## Worked example: the biaxial strain in the (001) plane at which SiGe2SnO8 (P-1) reaches a given minimum direct gap

We wish to know the biaxial strain in the (001) plane at which the minimum direct gap of SiGe2SnO8 (P-1) comes to 1.348 eV, give or take 0.020 eV. Calculations with vdW-DF-C09, carried out in SIESTA, will settle the question. Before these calculations were made, each structure was relaxed using PBEsol. We are restricted to the settings -1, 0, +1 and +2 %, since runs are possible at these and at no others.

A first calculation at 0 % yields 1.589 eV.

Since the result is too high and its trend is not yet known, a second calculation is carried out at +2 %, giving 1.342 eV.

This meets the target of 1.348 eV within the tolerance, and the search ends after two runs.